Using PBE0 in VASP, we searched for the biaxial strain in the (100) plane at which the band gap of Sc2Se3 (Pnma) equalled 1.76 eV within 0.01 eV. All crystal structures had been relaxed beforehand with r2SCAN. The available settings were -2, -1, 0, +1 and +2 %, and no calculations were made between or beyond them.

At -1 %, the first calculation gave 1.70 eV. Too low, but one run alone did not reveal which way to move. A run at +1 % followed and gave 1.76 eV. With the result inside the tolerance around the target of 1.76 eV, the search finished after two runs.